**Finding the biaxial strain in the (001) plane at which Cs2AlGaS4 (C2) reaches a target in-plane stress**

For Cs2AlGaS4 (C2), the aim is to find the biaxial strain in the (001) plane at which the in-plane stress comes to 0.7 GPa, within 0.1 GPa, using rev-vdW-DF2 calculations in CP2K. Within this work, runs are possible at -2.4, -1.2, +1.2 and +2.4 % and at no other settings.

A first run is made at +1.2 % and gives 0.4 GPa.

It is known that more stretching needs more tensile stress. With the present value too low, the next run therefore uses +2.4 %, which yields 0.7 GPa.

With this value inside the tolerance, the search is complete after two runs.